At what biaxial strain in the (0001) plane does the strain normal to the plane of In2CuSnO6 (P-6m2) reach 0.5 %, within 0.1 %? Calculations with PBEsol in VASP answer this. The available settings are -1, -0.5, +0.5 and +1 %. No others can be computed.

The first setting tried is +1 %. It yields -1.0 %.

So far the result is too low. We know that a crystal that is stretched in a plane usually gets thinner across it. That points to -0.5 %, which gives 0.5 %. That is within the tolerance, so no further run is needed. Total: two runs.